Using SCAN in VASP, we calculate the minimum direct gap of one candidate after another from 13 crystals of three elements until one comes within 0.08 eV of 2.42 eV. The crystal structures had been relaxed beforehand with another method, r2SCAN+rVV10.

The candidates, with their known mean atomic mass, are listed in the following table.

| candidate | structure | mean atomic mass (u) |
|---|---|---|
| WMoS4 | P-6m2 | 68.0 |
| Ge4TeSe3 | Pm | 81.9 |
| WMoTe4 | P-6m2 | 131.7 |
| PdGeTe3 | C2/m | 112.4 |
| WMoSe4 | P-6m2 | 99.3 |
| Pb2TeSe | Pmn2_1 | 155.2 |
| GeSiC2 | R3m | 31.2 |
| GeSnO2 | P4/nmm | 55.8 |
| W3Te4Se2 | P3m1 | 135.5 |
| Sn2TeSe | Pmn2_1 | 111.0 |
| GaBN2 | P-6m2 | 27.1 |
| Ge2TeSe | Pmn2_1 | 88.0 |
| GePbSe2 | P4mm | 109.4 |

The choice is guided by earlier results for crystals of three elements, in which those with a higher mean atomic mass mostly have a smaller minimum direct gap. The first candidate is WMoTe4, whose minimum direct gap comes out as 0.98 eV. Since the value falls short of the target, the next candidate should have a lower mean atomic mass. This is GeSnO2, at 55.8 u, which yields 2.24 eV. From the last two results, a straight line suggests a mean atomic mass of about 45.0 u. The remaining candidate closest to this is GeSiC2 (31.2 u), giving 2.42 eV. This crystal is therefore the one we were looking for, and no further candidates need checking.